The task: find the biaxial strain in the (010) plane at which the minimum direct gap of TiCl2F2 (Cmmm) comes to 1.536 eV, within 0.004 eV. The runs use r2SCAN in VASP 6.6.1. The structures were relaxed beforehand with r2SCAN+D3(BJ), a different method. The choice of settings is fixed. Calculations can be done at -1, -0.5, 0, +0.5 and +1 %, and at no other values.

First try: 0 %. This gives 1.577 eV. That is too high. One run does not show which way to go. So a second run follows at +1 %. It gives 1.616 eV. A straight line through the last two runs reaches the target near -1.05 %. The closest available setting is -1 %. It gives 1.535 eV. Close enough. The target of 1.536 eV is reached, and the search ends after three runs.